Matching a wanted minimum direct gap among crystals that contain aluminium

Which of 10 crystals that contain aluminium has a minimum direct gap of 7.6 eV, within 0.1 eV? To answer this, the candidates are calculated one at a time with PBE in SIESTA. Below, the formation energy of each candidate is given. All values stem from earlier calculations.

| candidate | structure | formation energy (eV/atom) |
|---|---|---|
| CaLiAlF6 | P-31c | −3.781 |
| AlGa5N6 | Cm | −0.747 |
| YAl3N4 | Cm | −1.390 |
| ScAl2InN4 | Pm | −1.202 |
| CsAlH4 | Cmc2_1 | −0.276 |
| Sc2AlInN4 | Cmmm | −1.267 |
| AlInAsN3 | P2_1 | −0.199 |
| La2ScAlO6 | I4/m | −3.432 |
| Al7As6P | Imm2 | −0.527 |
| ScAlIn2O6 | R3 | −2.389 |

For crystals that contain aluminium, a higher formation energy mostly goes with a smaller minimum direct gap. The search uses this as a guide.

First, AlInAsN3 is calculated. The result is 1.4 eV. This falls short of the target. The next crystal, CaLiAlF6, has a lower formation energy of −3.781 eV/atom. Its result is 7.6 eV. So this crystal meets the target of 7.6 eV. The search stops.